**Screening crystals of space group C2/m that contain copper for a target longitudinal speed of sound**

The question is which of 10 crystals of space group C2/m that contain copper has a longitudinal speed of sound of 6.11 km/s, within 0.06 km/s. I calculate the longitudinal speed of sound for one candidate at a time with PBEsol in VASP 6.6.1.

The table below lists the volume per atom of each candidate, taken from earlier calculations.

| candidate | volume per atom (Å³) |
|---|---|
| NaCu3S2 | 15.9 |
| In2Cu3RhO6 | 13.0 |
| Y2InCu3O6 | 14.7 |
| YIn2Cu3O6 | 14.2 |
| ScAlCu2O4 | 11.3 |
| YAl2Cu3O6 | 11.5 |
| Al3Cu | 14.8 |
| La2YCu3O6 | 16.8 |
| GaIn2Cu3O6 | 12.7 |
| ScGaCu2O4 | 11.8 |

Guide for the search: among crystals of space group C2/m that contain copper, earlier results show that a larger volume per atom mostly comes with a lower longitudinal speed of sound.

1. I begin with La2YCu3O6 and obtain a longitudinal speed of sound of 5.35 km/s.
2. With the result below the target, I go to a smaller volume per atom and calculate Al3Cu (14.8 Å³). It gives 6.14 km/s.

This is the crystal sought. The search is complete.